Target: a maximum atomic spin moment of 4.46 μB ± 0.20 μB. Candidates: 12 crystals that contain palladium. Method: PBE+U, VASP, one candidate per run.

Values of volume per atom from earlier calculations are given for all candidates in the table below.

\begin{tabular}{lr}
\hline
candidate & volume per atom (Å³) \\
\hline
Cs2CoPdF6 (I4/mmm) & 18.66 \\
SrFePdF6 (P-31c) & 16.17 \\
EuPd2Sb2 (P4/nmm) & 23.69 \\
GdAlPd2 (Pnma) & 19.02 \\
Eu6Zn4PdRu12 (Im-3m) & 18.82 \\
Gd2In16Pd4Pt3 (Cmmm) & 22.58 \\
Gd3Pd4As2P2 (Pmmm) & 19.25 \\
Mn2Ag3PdO6 (C2/m) & 13.41 \\
Gd3GaPd5 (Imma) & 20.20 \\
Rb2MnPd3O6 (R-3m) & 17.54 \\
Eu6Al16Pd7 (Fm-3m) & 19.18 \\
K3NiPdO4 (Cmcm) & 17.76 \\
\hline
\end{tabular}

Within crystals that contain palladium, the volume per atom and the maximum atomic spin moment have so far tended to rise together, those with a larger volume per atom mostly having a larger maximum atomic spin moment. This informs the selection.

1. GdAlPd2 is calculated first, giving a maximum atomic spin moment of 6.93 μB.
2. Too high. Moving to a smaller volume per atom, the search takes SrFePdF6, whose volume per atom is 16.17 Å³, and obtains 4.42 μB.

That identifies the crystal in question, and the search stops here.